Searching crystals that contain silicon for a target density

Using VASP with PBE+D4, density is calculated candidate by candidate to find which of 13 crystals that contain silicon reaches 4.317 g/cm³ within 0.200 g/cm³. The table below lists the known mean atomic mass of every candidate.

| candidate | structure | mean atomic mass (u) |
|---|---|---|
| SiO2 | I4/mmm | 20.03 |
| LaIrSi3 | I4mm | 83.08 |
| TiSi2 | Immm | 34.68 |
| CoSi2 | fluorite | 38.37 |
| Ni2Si | Pnma | 48.49 |
| SiO2 | I4_122 | 20.03 |
| SiC | P6_3mc | 20.05 |
| HfIn4SiO6 | C2 | 63.49 |
| NiSi2 | fluorite | 38.29 |
| SrAuSi3 | I4mm | 73.77 |
| SiO2 | rutile | 20.03 |
| MoSi2 | I4/mmm | 50.71 |
| WSi2 | P6_222 | 80.00 |

The choice of candidates relies on a trend from earlier results for crystals that contain silicon: a higher mean atomic mass mostly goes with a higher density. The first candidate, MoSi2, gives a density of 6.379 g/cm³. A lower mean atomic mass is needed, and TiSi2 (34.68 u) is calculated next, returning 4.185 g/cm³. This crystal is the one sought, and the search ends after two runs.